We wish to know the pressure at which the lattice parameter a of ZrSiS4 (I4_1/amd) comes to 8.290 Å, give or take 0.009 Å. Calculations with PET-OMat-S, carried out in UPET, will settle the question. It should be borne in mind that the computations are limited to 0, 1, 2 and 4 GPa.

At 1 GPa the calculation gives 8.332 Å. As the current value is too high and pressure usually shortens the lattice parameters, the search moves to 4 GPa. This gives 8.208 Å. Drawing a straight line through the two most recent results, we expect the target near 2.0 GPa. We therefore run at 2 GPa, the closest setting to hand, and obtain 8.288 Å. That result is close enough to the target of 8.290 Å, and the search ends after three runs.